The question is at which strain along [1-100] under uniaxial stress the band gap of BN (P-6m2) reaches 4.022 eV, within 0.007 eV. Calculations with LDA in Quantum ESPRESSO answer it. Before these calculations, the structures were relaxed with another method. That method was r2SCAN+rVV10. Calculations are available only at 0, +1, +2 and +3 %.

At 0 %, the first run gives 4.174 eV. With the starting setting at the edge of what is available and its result above the target, the search can only proceed in one direction. It moves to +1 %, where the calculation returns 4.126 eV.

By a linear estimate, the target lies at about +3.2 %. We take the nearest available setting, +3 %. The result is 4.027 eV. That meets the target of 4.022 eV. No further runs are needed.

The runs described above are summarized in the next table. Their order is the order in which they were made.

```
strain (%),band gap (eV)
0,4.174
1,4.126
3,4.027
```